Using HSE06 in the unnamed plane-wave code, I calculate the ionisation energy of 8 films that contain lead one at a time until one gives 4.47 eV within 0.10 eV. I used structures that had been relaxed beforehand with PBEsol. I list below the band gap of each candidate, as known from earlier calculations.

| candidate | crystal structure | film | band gap (eV) |
|---|---|---|---|
| Sn2Pb3Te4Se(100) | I4mm | 8.9 Å | 0.82 |
| PbClF(100) | P4/nmm | 6.1 Å | 4.36 |
| BaCu2PbO3(100) | – | 13 Å, Pb at the surface | 1.98 |
| MgPbO3(11-20) | R3c | 8.1 Å | 2.10 |
| CdPbSeS(11-20) | R3m | 8.3 Å | 2.42 |
| PbO2(010) | – | 15 Å, O at the surface | 1.03 |
| PbS(110) | rock salt | 14.6 Å | 0.52 |
| Hg5Ge3Pb2S5(11-20) | – | 9 Å, Pb at the surface | 0.89 |

For films that contain lead, a larger band gap has mostly gone with a higher ionisation energy in earlier results, and this guided my choice.

For PbO2(010), the first candidate, I get 8.53 eV.

Since the value is above the target, I choose PbS(110), whose band gap is smaller at 0.52 eV. Its result is 4.51 eV.

So this crystal is the one I was looking for, found after two runs.